Calculations with MACE-MPA-0 in MACE are used to identify which of 11 crystals that contain germanium has a formation energy of -1.826 eV/atom, within 0.080 eV/atom. The candidates are treated one at a time. The volume per atom of each candidate is known from earlier calculations and is listed below.

```json
[
  {"candidate": "TiGe2O6 (I4/mmm)", "volume per atom (Å³)": 9.3},
  {"candidate": "Zr2SiGeTe8 (Pmmm)", "volume per atom (Å³)": 31.4},
  {"candidate": "HfSiGeSnO8 (P-1)", "volume per atom (Å³)": 10.7},
  {"candidate": "GeSn (Imm2)", "volume per atom (Å³)": 29.1},
  {"candidate": "Si16Ge2SnPb (Pm)", "volume per atom (Å³)": 22.3},
  {"candidate": "BaLaZn2Ge2 (P-6m2)", "volume per atom (Å³)": 25.7},
  {"candidate": "WGeSn (C2/m)", "volume per atom (Å³)": 17.2},
  {"candidate": "Si3GeN4O2 (P1)", "volume per atom (Å³)": 12.7},
  {"candidate": "HfCo6Ge6 (P6/mmm)", "volume per atom (Å³)": 13.3},
  {"candidate": "Hf3Ge3N8 (P-6)", "volume per atom (Å³)": 14.8},
  {"candidate": "Si3GeC2 (P2_1)", "volume per atom (Å³)": 13.4}
]
```

Earlier results for crystals that contain germanium show that those with a larger volume per atom mostly have a higher formation energy. This guides the choice of candidates.

Starting with HfCo6Ge6, the calculation gives a formation energy of -0.311 eV/atom.

Since the value is too high, a candidate with a smaller volume per atom follows, namely TiGe2O6 with 9.3 Å³. The calculation gives -1.790 eV/atom.

This crystal is therefore the one sought, and the search ends.